This section finds the share of P replaced by Bi that gives PtP2 (Pa-3) a density of 12.722 g/cm³. The tolerance is 0.100 g/cm³. PBEsol calculations in Quantum ESPRESSO are used. The choice of setting is limited to 0, 25, 62.5, 75 and 100 %.

First run: 62.5 %, giving 12.435 g/cm³.

Too low. A second run at 75 % is needed to see the trend. It gives 12.752 g/cm³.

The result meets the target of 12.722 g/cm³ within the tolerance. The search ends after two runs.